Search for AlCl3 (single layer): at what biaxial strain in its plane is the minimum optical phonon frequency equal to 104.40 cm⁻¹, within 0.60 cm⁻¹? Each run is a PBE calculation in Quantum ESPRESSO 7.5. Runs are available only at 0, +1, +2 and +3 %.

At 0 %, the first run gives 105.90 cm⁻¹. First run: extreme setting, value too high. Remaining settings lie on one side. Run at +2 % gives 100.21 cm⁻¹. The target lies between the results at 0 % and +2 %. So the next run is at +1 %, between them. It gives 103.12 cm⁻¹. Settings 0 % and +1 % bracket the target of 104.40 cm⁻¹. Both miss the tolerance. +1 % comes closest, with 103.12 cm⁻¹. The target would be reached at about +0.5 % on a straight line between them.